# Tuning the pressure of InAs (zinc blende) through the biaxial strain in the plane normal to [001]

This part of the report searches for the biaxial strain in the plane normal to [001] that gives InAs (zinc blende) a pressure of 0.8 GPa, within 0.1 GPa, based on calculations with LDA in the unnamed code. Only the settings -3, -2.5, -2, -1.5, -1, -0.5, +0.5 and +2 % were available for the runs.

A first run was made at -1 % and gave 0.5 GPa.
It is known that stretching a crystal lowers the pressure in it. As the current value was too low, this pointed towards -2.5 %, and that run returned 1.4 GPa.
The last two runs give a straight line that meets the target at roughly -1.50 %, and the run at the closest available setting, -1.5 %, gives 0.8 GPa.
Since this result lies within the tolerance, the search was complete after three runs.